Our task is to find, among 9 crystals that contain indium, a crystal whose formation energy equals 0.34 eV/atom within 0.04 eV/atom. Calculations with PBEsol in Quantum ESPRESSO are carried out for one candidate at a time.

We have at our disposal the mean atomic mass of each candidate, listed in the table below.

| candidate | structure | mean atomic mass (u) |
|---|---|---|
| In7As2P5 | Imm2 | 79.2 |
| GaInN2 | P-6m2 | 53.1 |
| InMo3Te3 | P6_3/m | 112.2 |
| CrInCuRu | P4mm | 82.9 |
| Al5In3As8 | P3m1 | 67.4 |
| Al4InBN6 | Cm | 26.5 |
| In3AsPN | Imm2 | 77.4 |
| YAl3In2N6 | Cm | 40.3 |
| YSc2InN4 | C2/m | 43.7 |

The choice is guided by a tendency seen in earlier results for crystals that contain indium: a higher mean atomic mass mostly goes with a higher formation energy. The first calculation, for GaInN2, yields a formation energy of -0.01 eV/atom. The result falls short of the target. We therefore turn to Al5In3As8, whose mean atomic mass is higher at 67.4 u, and obtain -0.32 eV/atom. The result for Al5In3As8 has moved away from the target, contrary to the rule of thumb. Evidently the mean atomic mass is not all that determines the outcome. The search continues. Since the value is too low, the next candidate should have a higher mean atomic mass. We choose CrInCuRu (82.9 u), which gives 0.36 eV/atom. With 0.36 eV/atom, CrInCuRu meets the target of 0.34 eV/atom. The search required three runs.